The task is to find, among 15 crystals that contain oxygen, a crystal whose maximum zone-centre phonon frequency without LO shift is 436.1 cm⁻¹ within 20.0 cm⁻¹. Each candidate is calculated in turn with PET-MAD-S 1.6, using UPET. From earlier calculations, the candidates have the following mean nearest-neighbour distances:

| candidate | mean nearest-neighbour distance (Å) |
|---|---|
| NbVMo2O8 (P2/m) | 1.9616 |
| W2MoO9 (Cmmm) | 1.8960 |
| SiGePb2O8 (C2/m) | 1.8766 |
| W3MoO12 (Pmmm) | 1.8948 |
| Nb2Mo2CO3 (P3m1) | 2.2008 |
| BeO (P4_2/mnm) | 1.6156 |
| Zn4SO7 (F-43m) | 1.7658 |
| Cd2WGeO6 (R3) | 2.0101 |
| La2O3 (P-3m1) | 2.4270 |
| BaCaW2O8 (I-4) | 1.9218 |
| YAgSO (I-4m2) | 2.4786 |
| VInPb2O6 (Amm2) | 1.9615 |
| HfMoH2O6 (R-3) | 1.5570 |
| AgBO2 (I-42d) | 1.7247 |
| Ta3VO10 (Pm) | 1.8676 |

For crystals that contain oxygen, earlier results link mean nearest-neighbour distance and maximum zone-centre phonon frequency without LO shift: where the mean nearest-neighbour distance is larger, the maximum zone-centre phonon frequency without LO shift is mostly lower. This trend guides the choice. The first candidate is Ta3VO10, with a maximum zone-centre phonon frequency without LO shift of 982.2 cm⁻¹. The value exceeds the target. A crystal with a larger mean nearest-neighbour distance is next, YAgSO with 2.4786 Å, and it gives 398.8 cm⁻¹. A straight line through the last two results puts the target at a mean nearest-neighbour distance of about 2.4395 Å. Of the remaining candidates, La2O3 comes nearest, at 2.4270 Å, and gives 444.3 cm⁻¹. That meets the tolerance. The search ends here after three runs.